Which of 11 films that contain tellurium has an ionisation energy of 5.21 eV, within 0.03 eV? To find out, the ionisation energy is calculated for one candidate at a time with WC in GPAW. It should be kept in mind that the geometries come from a prior relaxation with r2SCAN. The band gap of every candidate is already known from earlier calculations, as the following table shows.

| candidate | crystal structure | film | band gap (eV) |
|---|---|---|---|
| TiRuTe(110) | half-Heusler | 10.7 Å | 0.26 |
| Zn4TeSe2S(100) | I-42m | 11.4 Å | 0.73 |
| AgInTe2(110) | I-42d | 9.1 Å | 1.06 |
| Ca2TeSe(11-20) | R3m | 4.7 Å | 2.62 |
| GeSnTeSe(11-20) | R3m | 4.2 Å | 0.89 |
| MgZn2Te3(100) | Imm2 | 8.7 Å | 2.05 |
| Pb4Te3S(100) | C2/m | 21.8 Å | 0.71 |
| CdSiTeC(11-20) | R3m | 5.8 Å | 0.72 |
| Sn3Te2Se(11-20) | P-3m1 | 4.4 Å | 1.02 |
| HgZnTe2(11-20) | R3m | 11.1 Å | 0.90 |
| Cd3TeSeS(100) | Imm2 | 8.7 Å | 1.14 |

For films that contain tellurium, earlier results suggest that the band gap and the ionisation energy tend to rise together: a larger band gap mostly comes with a higher ionisation energy. This guides the choice of candidates.

Taking Zn4TeSe2S(100) first, we obtain 4.68 eV.

Being below the target, the result points toward a larger band gap, so we calculate Cd3TeSeS(100) (1.14 eV) and find 5.44 eV.

A linear estimate from the last two results places the target at a band gap of roughly 1.02 eV. Among those left, Sn3Te2Se(11-20), with 1.02 eV, is nearest, and its result is 4.61 eV.

Since the value lies below the target, we turn to a crystal with a larger band gap, namely AgInTe2(110) with 1.06 eV, and obtain 5.20 eV.

This is within the tolerance around the target of 5.21 eV, so the crystal sought has been found.